At which shear strain between [110] and [001] does the mean nearest-neighbour distance of Mn2CoAu (P4/mmm) come to 2.51 Å, within 0.01 Å? We answer this with PBEsol calculations in VASP 6.6.1. The search is limited to the settings 0, +1.8, +3.6 and +5.4 %.

A run at +1.8 % comes first. It returns 2.53 Å. This is too high. One run does not show which way to go. A second run at 0 % gives 2.55 Å.

A straight line through the last two runs reaches the target at about +3.6 %. The nearest available setting is +3.6 %. It gives 2.51 Å. This is close enough. The search is complete after three runs.